**Setting biaxial strain in the (001) plane to reach a chosen density in ZnCdTe2 (P-4m2)**

At which biaxial strain in the (001) plane does the density of ZnCdTe2 (P-4m2) reach 5.530 g/cm³, within 0.008 g/cm³? This is determined here through PBE calculations in VASP. The runs were restricted to -3, -2, -1 and 0 %, and no other settings can be evaluated.

The run at 0 % returns 5.488 g/cm³. At this stage the result is too low. It is known that stretching a crystal usually lowers its density. The search therefore moves to -2 %, where the value is 5.585 g/cm³.

The straight line through the previous two results meets the target at about -0.9 %. Taking the nearest available setting, -1 %, the value obtained is 5.535 g/cm³. The value is sufficiently close to the target of 5.530 g/cm³, and the search is complete after three runs.